# Tuning the lattice parameter a of Ga2O3 (R-3c) by share of Ga replaced by In

The share of Ga replaced by In is sought at which the lattice parameter a of Ga2O3 (R-3c) comes to 5.0983 Å, to within 0.0300 Å. Runs use PET-MAD-S 1.6+D3(BJ) with UPET. The answer is limited to the computed settings, which are 0, 25, 50, 75 and 100 %.

At 0 %, the starting point, the result is 4.9762 Å. A value below the target at the end of the range leaves only one direction open. The run with 50 % comes next and gives 5.2384 Å. A linear estimate through the last two points gives about 23 %, so the next run is at 25 %. It yields 5.1070 Å. The result lies within the tolerance, and the search stops here.